# Biaxial strain in the (001) plane and the volume per atom of Zr2Hf3N5 (C2/m)

At which biaxial strain in the (001) plane does the volume per atom of Zr2Hf3N5 (C2/m) reach 12.255 Å³, within 0.050 Å³? Calculations with PBE in VASP answer this. Only the settings 0, +1.5, +3 and +4.5 % are available for runs.

At 0 %, the first run yields 11.854 Å³. The value so far is too low. It is known that stretching a crystal usually gives it more volume. The next run therefore used +3 % and gave 12.346 Å³. The runs at 0 % and +3 % bracket the target. So we try +1.5 %, which lies between them. The result is 12.095 Å³. The search stops here with no match. The results for +1.5 % and +3 % enclose the target of 12.255 Å³, but neither is close enough. Of the two, +3 % is closer, with 12.346 Å³. A linear estimate puts the target at about +2.5 %.